Crystals that contain tellurium: search for a given band gap

To find which of 9 crystals that contain tellurium reaches a band gap of 1.14 eV within 0.05 eV, we ran PBE+D3 calculations in CP2K, one candidate at a time. The crystal structures had been relaxed with r2SCAN before these calculations.

The table below gives the known mean atomic mass of each candidate.

| candidate | structure | mean atomic mass (u) |
|---|---|---|
| K2TeOF4 | Cmcm | 37.2 |
| Mg2ZnCd2HgTe6 | P1 | 108.8 |
| Hg4Te3Se | I-42m | 158.0 |
| Sr2CuTeO6 | I4/m | 46.2 |
| Cd2Hg2Te3Se | R3m | 136.0 |
| Cd4Te3Se | I-42m | 113.9 |
| ZnHgTeSe | R3m | 118.1 |
| Zn4Te3Se | I-42m | 90.4 |
| Mg2ZnCd2HgTe6 | C2 | 108.8 |

Among crystals that contain tellurium, a higher mean atomic mass had mostly gone with a smaller band gap in earlier results, and we chose candidates accordingly.

For Mg2ZnCd2HgTe6 (C2), the first candidate, the result was 0.90 eV. This was too low, so a crystal with a lower mean atomic mass came next: Sr2CuTeO6, whose mean atomic mass is 46.2 u. It gave 1.15 eV. This was the crystal we were looking for, so the search ended after two runs.